**A crystal with a target effective hole mass among crystals of space group Cm that contain sulfur**

The target is an effective hole mass of 1.118 mₑ, within 0.030 mₑ, among 13 crystals of space group Cm that contain sulfur. Each candidate's effective hole mass is calculated in turn with PBE in CP2K. The crystal structures had been relaxed with PBE+D3(BJ) before these calculations. Previous calculations provide the band gap for all candidates, as follows:

\begin{tabular}{lr}
\hline
candidate & band gap (eV) \\
\hline
W4Se7S & 0.86 \\
WMo3Se3S5 & 0.76 \\
ZrHf2SeS5 & 0.72 \\
W2MoSe2S4 & 0.89 \\
Mo4SeS7 & 0.74 \\
WMo3S8 & 0.80 \\
WMoSe3S & 0.77 \\
HfSn3Se3S5 & 0.31 \\
PtSn2SeS5 & 0.80 \\
WMoSe2S2 & 0.79 \\
W2Mo2Te3S5 & 1.03 \\
W2SeS3 & 0.88 \\
Ta2BiPS4O4 & 2.15 \\
\hline
\end{tabular}

The choice of candidates rests on earlier results for crystals of space group Cm that contain sulfur: those with a larger band gap mostly have a larger effective hole mass.

The first candidate is Mo4SeS7, with an effective hole mass of 0.728 mₑ.

Since the value is too low, the next choice is W2Mo2Te3S5, whose band gap is larger at 1.03 eV. The result is 1.137 mₑ.

So this crystal is the one that was wanted, and no further candidates need to be checked.